In this example, the question is which of 10 crystals of space group P6_3mc has a shear modulus of 147.50 GPa, within 5.00 GPa. We calculate the shear modulus for one candidate at a time, using PBEsol in the unnamed code. Earlier calculations give the mean nearest-neighbour distance of each candidate, listed in the table below.

```
candidate   mean nearest-neighbour distance (Å)
LaAuSi                                    2.741
GeC                                       1.975
NbAlWC                                    2.289
SiC                                       1.885
TiMoSiC                                   2.227
SnC                                       2.178
LiLaGe                                    2.801
Zr2Mo2SiC3                                2.245
Zn2CdS3                                   2.350
AlGaInSb3                                 2.688
```

Here a trend helps: among crystals of space group P6_3mc, a larger mean nearest-neighbour distance mostly goes with a lower shear modulus, according to earlier results. This guides which candidate to try next.

Starting with TiMoSiC, the calculation yields 121.76 GPa. This is too low, so a crystal with a smaller mean nearest-neighbour distance is taken next: GeC, with 1.975 Å. It gives 152.31 GPa. Here we have found the crystal we wanted, after two runs.